This search covers 9 crystals of space group Cm. The target minimum direct gap is 1.689 eV, within 0.100 eV. Candidates are calculated one after the other with HSE06 in VASP 6.6.1. These calculations start from structures relaxed with another method, PBEsol.

Known mean atomic mass of the candidates:

```
candidate	mean atomic mass (u)
Ga3InO6	42.0
Si7Ge	33.7
Li2HgSiTeSe3	75.9
ScAl2InO6	31.0
CdHg2S3	101.6
Ge3PbSe4	92.6
CdHg2Te3	149.4
CdHg2Se3	125.1
Ga5As2P3	59.1
```

Among crystals of space group Cm, a higher mean atomic mass mostly goes with a smaller minimum direct gap, according to earlier results. We use this to choose the next candidate.

Run 1 is for CdHg2Se3. It gives 0.384 eV. This is too low. The next choice is Ge3PbSe4, whose mean atomic mass is lower, at 92.6 u. It gives 0.563 eV. The last result is too low, so the search moves to a lower mean atomic mass. Ga5As2P3 (59.1 u) gives 2.269 eV. A straight line through the last two results puts the target at a mean atomic mass of about 70.5 u. Of the candidates left, Li2HgSiTeSe3 comes nearest with 75.9 u, and it gives 1.968 eV. Result: no match found. The target was 1.689 eV. The search rule and the completed runs place the expected mean atomic mass between 75.9 u and 92.6 u. None of the remaining candidates falls in that interval. Closest value: 1.968 eV, for Li2HgSiTeSe3.